Calculations with PBE in GPAW serve to determine the biaxial strain in the (100) plane at which Pd3Bi2Se2 (C2/m) reaches a mean nearest-neighbour distance of 2.5883 Å, within 0.0007 Å. The accessible settings are limited to -1, 0, +1 and +2 %, and no intermediate values can be run.

At 0 %, the first run gives 2.5934 Å.

So far the result is too high, and stretching a crystal usually moves its atoms apart. This points to -1 % as the next setting, which yields 2.5885 Å.

Here the result falls within the tolerance, which concludes the search.